Tuning the mean nearest-neighbour distance of Hf3GeO8 (P-43m) by biaxial strain in the (111) plane

At what biaxial strain in the (111) plane does Hf3GeO8 (P-43m) have a mean nearest-neighbour distance of 1.9527 Å, within 0.0009 Å? Calculations with SevenNet-l3i5 in SevenNet answer this. Runs exist for -2, -1, 0, +1 and +2 % only.

Starting at 0 % yields 1.9670 Å. Given that stretching a crystal usually moves its atoms apart, and that the present result is too high, the search continues with -1 %. The value there is 1.9591 Å.

A straight line through the last two runs reaches the target at about -1.8 %. The nearest available setting is -2 %, which gives 1.9526 Å. That result meets the target of 1.9527 Å within the tolerance, so no further runs are needed.